**Screening crystals that contain sodium for a target band gap**

This memo tracks a search over 9 crystals that contain sodium. Target band gap: 5.45 eV, within 0.20 eV. Runs use MS2 in GPAW, one crystal at a time. Geometry relaxation was done with a different method, r2SCAN, before these calculations. Known mean atomic mass for all candidates:

| candidate | structure | mean atomic mass (u) |
|---|---|---|
| Na2PdI6 | I4/mmm | 101.5 |
| Na3Bi | P6_3/mmc | 69.5 |
| NaLiMg2F6 | Amm2 | 19.3 |
| NaIn2AgSe4 | I-4 | 84.5 |
| Na3Sb | P6_3/mmc | 47.7 |
| NaGeNO | R3m | 31.4 |
| Na3ScI4F2 | I4/mmm | 66.0 |
| NaLaZr2O6 | Amm2 | 44.0 |
| NaTaAs2 | R-3m | 88.4 |

In earlier results for crystals that contain sodium, mean atomic mass and band gap mostly move in opposite directions. A higher mean atomic mass points to a smaller band gap. The next candidate is picked on that basis. Start: NaTaAs2, with a band gap of 0.00 eV. The value falls short. A crystal with a lower mean atomic mass should help. NaGeNO, at 31.4 u, gives 0.74 eV. Below target. Next candidate: NaLiMg2F6, whose mean atomic mass is lower at 19.3 u. Result: 7.63 eV. Search closed. Based on the results so far and the search rule, the target crystal should have a mean atomic mass between 19.3 u and 31.4 u. No untried candidate falls in that range. The closest result was that of NaLiMg2F6, at 7.63 eV.